**Search over share of Ge replaced by As for the target lattice parameter b of Si3Ge2C (Cm)**

This entry tracks a search for the share of Ge replaced by As that brings the lattice parameter b of Si3Ge2C (Cm) to 3.656 Å, within 0.003 Å, using PET-OMat-S calculations in UPET 0.3.1. Bear in mind that we can only look at 0, 8.33, 12.5 and 25 %, since those are the settings for which runs can be done here.

The search begins at 8.33 %, which gives 3.644 Å. The result lies below the target. To learn which way to move, a second run was made at 25 %, and it gives 3.665 Å. A straight line through the last two runs reaches the target at about 17.9 %. The nearest available setting is 12.5 %, which gives 3.650 Å. Here the available settings are simply too coarse. The target of 3.656 Å falls between neighbouring settings 12.5 % and 25 %, and neither result is within the tolerance. Interpolating in a straight line gives about 17.5 %. The closest actual result is 3.650 Å, for 12.5 %.